Which of 10 crystals that contain copper has a mean nearest-neighbour distance of 2.2790 Å, within 0.0200 Å? Candidates are calculated one by one with PET-OMat-S in UPET 0.3.1.

The table lists the known mean atomic mass of each candidate.

\begin{tabular}{lr}
\hline
candidate & mean atomic mass (u) \\
\hline
CuAgP2Se2 (Pmc2\_1) & 65.22 \\
AlCu7Ag8 (P3m1) & 83.42 \\
Fe4NiCu2Pt (Amm2) & 75.53 \\
ScInCu2O4 (P-3m1) & 43.86 \\
CuBSe2 (I-42d) & 58.07 \\
LiCuCl2 (P3m1) & 35.35 \\
CuS (P4\_2/mmc) & 47.80 \\
CuAgPdSn (F-43m) & 99.14 \\
CuS2 (Pnnm) & 42.56 \\
Cu3AgPt (Cm) & 98.72 \\
\hline
\end{tabular}

Guide for the selection: in earlier results for crystals that contain copper, mean atomic masses and mean nearest-neighbour distances mostly rise together.

The first crystal calculated is ScInCu2O4, with a mean nearest-neighbour distance of 1.9238 Å. Result too low. Next candidate Fe4NiCu2Pt, mean atomic mass 75.53 u, higher than before. Result 2.5370 Å. From a linear estimate, the target lies at a mean atomic mass of about 62.21 u. CuAgP2Se2 has 65.22 u and yields 2.2921 Å. The result is close enough to 2.2790 Å, so this crystal is the one. Search finished.